Adjusting biaxial strain in the (11-20) plane to reach a chosen phonon-limited electron mobility at 300 K normal to the strained plane in NaRhO2 (R-3m)

Question: at which biaxial strain in the (11-20) plane does the phonon-limited electron mobility at 300 K normal to the strained plane of NaRhO2 (R-3m) reach 33.42 cm²/(V s), within 0.80 cm²/(V s)? Calculations with PBEsol in Quantum ESPRESSO are used to find out. The mobility also draws on other calculations: HSE06 bands from VASP, and GGA electron–phonon couplings from Quantum ESPRESSO. We can set up runs at 0, +1, +2 and +3 % and at no other setting.

Starting at 0 %, the calculation gives 55.21 cm²/(V s). With the first run at the end of the range and the result too high, the search can only go one way. +1 % comes next and gives 38.49 cm²/(V s). The step helped but fell short. Next is +3 %, with 33.15 cm²/(V s). Close enough to 33.42 cm²/(V s). Stopped after three runs.